**Screening crystals of four elements for a target density**

We search 11 crystals of four elements for a density of 5.1 g/cm³, allowing a deviation of 0.2 g/cm³. The calculations, one candidate at a time, use SevenNet-0 in SevenNet 0.13.0. To guide the choice, the table below lists the mean atomic mass of each candidate, which is already known.

```
candidate     structure  mean atomic mass (u)
SiGePb2O8          C2/m                  53.6
Zn4TeSe2S          Amm2                  72.4
SrCaMg2O8           P-1                  25.4
Cs2CdPbBr6       P4/mmm                 106.5
AlNiAgRu          F-43m                  73.7
Fe2Co3Ni2Pt7       P4mm                 126.5
Al4GaB3As8           Cm                  50.6
Al3Ga2SbAs4         R3m                  64.2
Sr2ZrSnO6          I4/m                  48.1
BaSrHf2O6        P4/mmm                  67.8
KNaTiO3            C2/c                  26.3
```

Among crystals of four elements, earlier results show that the density is mostly higher when the mean atomic mass is higher, which gives us a sensible order in which to test the candidates.

The first candidate is Al3Ga2SbAs4, and the calculation gives 4.3 g/cm³.

Because the value is below the target, we look for a higher mean atomic mass and take Zn4TeSe2S (72.4 u). Its result is 5.0 g/cm³.

The search among the crystals is complete, since this one meets the target of 5.1 g/cm³.